Finding the biaxial strain in the (001) plane that gives InNi2Sn (Heusler) a target volume per atom

At what biaxial strain in the (001) plane does the volume per atom of InNi2Sn (Heusler) reach 16.097 Å³, to within 0.020 Å³? This is answered with a series of PBE calculations in Quantum ESPRESSO. No intermediate settings are available, as runs are limited to -2, -1, 0, +1 and +2 %.

A first calculation at 0 % returns 15.864 Å³.

At this point the result is too low. It is known that stretching a crystal usually gives it more volume, so the search moves to +2 %, obtaining 16.094 Å³. This lies within the tolerance, so the search ends.